**Matching a wanted formation energy among crystals that contain cadmium**

The search covers 10 crystals that contain cadmium. The goal is a formation energy of -0.7225 eV/atom, within 0.0600 eV/atom. One by one, candidates get a PBE calculation in Quantum ESPRESSO 7.5. Earlier calculations give the volume per atom of each candidate. The table lists them.

```
candidate          volume per atom (Å³)
Mg3Zn2CdO6 (P3m1)                12.984
Cd3Te2Se (Imm2)                  34.101
ZnCd4Te3S2 (R3m)                 30.615
ZnCdPt2F12 (P-1)                 14.155
CdO (zinc blende)                17.052
MgHf2CdO6 (R3)                   12.595
CdZnS2 (R3m)                     23.049
Mg3Cd5O8 (Pm)                    15.011
InCd2Ag4Sn (R-3m)                20.695
MgCd2GeO4 (Amm2)                 14.366
```

For crystals that contain cadmium, earlier results point one way. When the volume per atom is larger, the formation energy is mostly higher too. That helps decide which candidate to try. For Mg3Cd5O8, the first candidate, the formation energy is -1.5843 eV/atom. That is too low. So the next crystal should have a larger volume per atom. We pick CdZnS2, with 23.049 Å³. It gives -0.6979 eV/atom. This crystal is the one that was sought, and the search stops.